### Share of Zn replaced by Mg and the lattice parameter c of ZnCl2 (Pna2_1)

For ZnCl2 (Pna2_1), we look for the share of Zn replaced by Mg at which the lattice parameter c equals 6.2013 Å within a tolerance of 0.0070 Å. The answer is found by running r2SCAN calculations in VASP 6.6.1 at several settings. Because runs are possible only at 0, 25, 50, 75 and 100 %, any setting outside this list lies beyond what the data set can address.

Starting at 25 %, the value obtained is 6.1625 Å. The value is below the target. Since one run alone does not tell in which direction to go, a second one follows at 75 %, giving 6.2264 Å. According to a linear estimate based on the last two runs, the target is reached at about 55 %. The nearest available setting is 50 %, where the result is 6.1985 Å. This is within the tolerance of the target, so the search ended here after three runs.